The search concerns 11 crystals that contain aluminium, of which one with a formation energy of −1.381 eV/atom (within 0.060 eV/atom) is wanted. Each formation energy is calculated separately with PET-OMat-S in UPET. Values of the mean nearest-neighbour distance, obtained in earlier calculations, are given for each candidate in the following table.

| candidate | structure | mean nearest-neighbour distance (Å) |
|---|---|---|
| AlNiRu2 | F-43m | 2.58 |
| YAlIn2N4 | Cm | 2.05 |
| AlGa2As2N | I-4m2 | 2.27 |
| Ti4Al4NiCu3 | Pm | 2.54 |
| YAl5N6 | P3m1 | 1.93 |
| AlGaBi2 | P3m1 | 2.80 |
| YAl3Ga2N6 | Cm | 1.94 |
| Al7Sb4P3 | Imm2 | 2.54 |
| Zr2AlN3 | I4/mmm | 2.13 |
| AlGa2In3As6 | P1 | 2.53 |
| Zr3Nb2Al | R32 | 3.02 |

Among crystals that contain aluminium, a higher formation energy is mostly seen where the mean nearest-neighbour distance is larger, according to earlier results. This guides the selection. The search starts with AlGa2As2N, giving −0.201 eV/atom. Too high a value is obtained, so the search moves to a smaller mean nearest-neighbour distance. For YAl5N6, with 1.93 Å, the result is −1.349 eV/atom. This crystal is therefore the one sought, and the search is ended.